I looked for the pressure that brings the maximum zone-centre phonon frequency without LO shift of BaLiF3 (cubic perovskite) to 416.1 cm⁻¹, within 4.0 cm⁻¹, using PBEsol in VASP 6.6.1 and trying one setting after another. Runs are possible only at 0, 2, 4, 6 and 8 GPa, so that is the set of settings to choose from.

The first run, at 0 GPa, gave 397.3 cm⁻¹. With the first run at the very end of the range and its value too low, there was just one direction left to go. 2 GPa came next and gave 418.1 cm⁻¹.

Since this lies within the tolerance, the search was complete after two runs. Exactly 416.1 cm⁻¹ would lie at about 1.81 GPa, going by an interpolation between the runs.